Using LDA in GPAW, we search for the biaxial strain in the (001) plane at which the volume per atom of TiSi2C3 (I-4m2) lies within 0.02 Å³ of 11.24 Å³. We are restricted to the settings -2, -1, 0, +1 and +2 %, and no other runs can be performed.

At 0 %, the starting point, the result is 11.00 Å³.

So far the value is too low. Since stretching a crystal usually gives it more volume, the next setting should lie on the side that corrects this, and we therefore try +2 %, which gives 11.23 Å³. The result lies within the tolerance, and the search for 11.24 Å³ is complete after two runs.